Which of the crystals of space group P3m1 has the wanted effective hole mass

The task is to find a crystal with an effective hole mass of 0.94 mₑ, within 0.03 mₑ, among 9 crystals of space group P3m1. Calculations run one by one with PBE in CP2K.

Earlier calculations give the minimum direct gap for every candidate. These values are listed here.

```
candidate     minimum direct gap (eV)
Al2InAs3                        0.602
Al2InSb3                        0.431
Al2InP3                         1.703
ZnCd7Se8                        0.509
CaTiSO2                         1.923
ScAl2Ga3As6                     0.711
GaBP2                           0.932
BaSr2Ti2SnO9                    2.539
ZrSi5C6                         0.698
```

Known trend for crystals of space group P3m1: minimum direct gap and effective hole mass mostly rise together. The choice of candidates follows this.

ScAl2Ga3As6 is calculated first. It gives 0.24 mₑ.

Too low. So the next pick has a larger minimum direct gap. CaTiSO2, with 1.923 eV, gives 0.80 mₑ.

The value is too low, so the search moves to a larger minimum direct gap. BaSr2Ti2SnO9 has 2.539 eV, and its result is 1.13 mₑ.

Search closed with no hit. Lower bound on minimum direct gap: 1.923 eV. Upper bound: 2.539 eV. Both come from the results so far and the rule behind the search. The untried candidates all lie outside these bounds. Nearest result: CaTiSO2, 0.80 mₑ.